**Finding the strain along [001] under uniaxial stress that gives SiGe5N8 (Pm) a chosen band gap**

Our target is a band gap of 4.058 eV for SiGe5N8 (Pm), within 0.008 eV. We vary the strain along [001] under uniaxial stress and calculate each setting with HSE06@PBE in GPAW. Before these calculations, we relax the crystal structures with r2SCAN. We restrict the search to -0.75, 0, +0.75 and +1.5 %, since these are the only settings at which a run is possible.

We start with 0 % and obtain 4.042 eV.
The result is below the target. To find the direction, we run at -0.75 % as well, and obtain 4.082 eV.
No available setting meets the tolerance. The target of 4.058 eV falls between -0.75 % and 0 %, of which 0 % comes closer with 4.042 eV. Interpolating linearly between them, we expect the target at roughly -0.30 %.